The question is at which biaxial strain in the (0001) plane the in-plane stress of GaBPN (P-6m2) reaches −3.2 GPa, within 0.6 GPa. I answered it with LDA calculations in Quantum ESPRESSO 7.5. I can only run the calculations at -1, -0.5, +0.5 and +1 %, so the answer has to come from one of those settings.

I started at −1 % and got −6.2 GPa. The result so far is too low, and more stretching needs more tensile stress. That points to −0.5 %, and the run there gave −3.1 GPa.

That falls inside the tolerance, and the search took two runs in total. An interpolation between the runs puts the exact value of −3.2 GPa at about −0.516 %.